### Setting the minimum direct gap of AlInO3 (R3c) by adjusting the biaxial strain in the (0001) plane

Target: a minimum direct gap of 2.44 eV for AlInO3 (R3c), within 0.01 eV. The biaxial strain in the (0001) plane is varied in PBE runs with ABINIT. Relaxation of the structures was done earlier with PBEsol, not with the method used here. The only available settings are 0, +0.75, +1.5 and +2.25 %.

At 0 %, the first run gives 2.51 eV. Because the first run already sits at the end of the available range and its result is too high, the search continues on the one remaining side with +0.75 %, which yields 2.44 eV. The result is within tolerance, which ends the search after two runs.